## Tuning the minimum direct gap of Ga2HgSe4 (I-4) by biaxial strain in the (001) plane

The aim was to find the biaxial strain in the (001) plane at which Ga2HgSe4 (I-4) attained a minimum direct gap of 1.475 eV within 0.003 eV. Calculations were performed with r2SCAN in GPAW. Only the settings -2, -1, 0, +1 and +2 % were available for the calculations.

At 0 %, the initial run resulted in 1.450 eV. As the value lay below the target and its dependence on the setting was not yet known, a second point at +1 % was calculated. It gave 1.427 eV. Drawing a straight line through the last two points gave an estimate of about -1.1 %. The nearest available setting was -1 %, which gave 1.467 eV. Continuing in the same direction beyond the last setting, a run at -2 % gave 1.475 eV. The target of 1.475 eV was thus met within the tolerance, and no further runs were made.